**In search of the right biaxial strain in the (001) plane: the band gap of FeS2 (Pnnm)**

Using r2SCAN in Quantum ESPRESSO, I looked for the biaxial strain in the (001) plane at which the band gap of FeS2 (Pnnm) equals 1.130 eV to within 0.009 eV. The atomic positions and cells had been relaxed with LDA before I ran these calculations. The settings available to me were limited to -1, 0, +1 and +2 %.

I started at 0 % and got 1.188 eV. The result is too high, and I do not yet know which way to turn. At −1 %, I get 1.229 eV. The linear estimate from the last two runs is about +1.4 %. The nearest setting I can use is +1 %, which gives 1.136 eV. This is within the tolerance, so the search is over.